Using EAM in LAMMPS, we looked for the pressure at which the density of Ru (hcp) comes to 12.56 g/cm³, allowing a deviation of 0.01 g/cm³. Calculations are available only at 0, 4, 8, 12 and 16 GPa, so the answer is limited to these settings.

The first run, at 0 GPa, gives 12.36 g/cm³.

Given that pressure raises the density, a value that is too low points toward 8 GPa, and the run there gave 12.52 g/cm³.

That step went the right way but not far enough, so we moved further to 12 GPa, which gives 12.56 g/cm³.

This is within the tolerance, which ends the search after three runs.